Which strain along [1-100] under uniaxial stress gives ZnO (wurtzite) a maximum zone-centre phonon frequency without LO shift of 513.07 cm⁻¹, within 0.20 cm⁻¹? We answer this with PBE calculations in SIESTA 5.4.2. The answer has to come from a fixed set of settings, because runs are possible only at -1.6, -0.8, 0, +0.8 and +1.6 %.

The first run, at 0 %, gives 515.25 cm⁻¹. The result is above the target. To find the direction, we run at -1.6 % as well, and obtain 521.39 cm⁻¹. The last two runs, joined by a straight line, put the target at about +0.57 %. We take +0.8 % as the nearest setting and find 513.66 cm⁻¹. The direction is right and the step too short, so we continue to +1.6 % and obtain 513.13 cm⁻¹. With this value inside the tolerance, the search is complete after four runs.